### Tuning La2O3 (P-3m1) to a wanted transverse strain by varying the strain along [1-100] under uniaxial stress

The question is at which strain along [1-100] under uniaxial stress the transverse strain of La2O3 (P-3m1) reaches 0.336 %, within 0.060 %. I answered it with LDA calculations in CP2K. You can't pick an arbitrary value here. Runs are possible only at -1.5, -0.75, +0.75 and +1.5 %.

At -1.5 % the result is 0.665 %.

At this point the result is too high. The physics helps here: a crystal that is stretched in one direction usually shrinks across it. So -0.75 % is the sensible next step, and it returns 0.327 %.

That is within the tolerance, so the search stops here.